In this section, the pressure was sought at which the change in volume per atom of GaInSbAs (Cm) reached −0.858 % to within 0.100 %. The runs were made with r2SCAN in VASP 6.6.1. No settings other than 0.5, 1, 1.5 and 2 GPa could be used for the runs.

At 1.5 GPa, the first calculation yielded −2.578 %. The value was too low. Since one run alone did not indicate the direction, a second one followed at 2 GPa, giving −3.364 %. A straight line through the last two runs reached the target at about 0.41 GPa. The nearest available setting was 0.5 GPa, which gave −0.903 %. The run at 0.5 GPa, with −0.903 %, met the target. In all, three runs had been made.

For reference, every run of this search is collected below in chronological order.

```
pressure (GPa)	change in volume (%)
1.5	-2.578
2	-3.364
0.5	-0.903
```